## PI3 (R-3) and the pressure needed for a target band gap

This search asks which pressure gives PI3 (R-3) a band gap of 1.5 eV, to within 0.1 eV. Each step is an r2SCAN+D3(BJ) calculation in VASP 6.6.1. Each candidate setting must come from this list: 0, 2, 4 and 8 GPa.

The first run, at 0 GPa, gives 2.2 eV. The search starts at an extreme setting, and the value there is too high. That leaves only one direction to go. Setting 2 GPa comes next and yields 2.0 eV.

A linear estimate from the last two results points to about 7.0 GPa. We run the closest setting, 8 GPa, and get 1.5 eV. That meets the target of 1.5 eV within the tolerance, so no further runs are needed.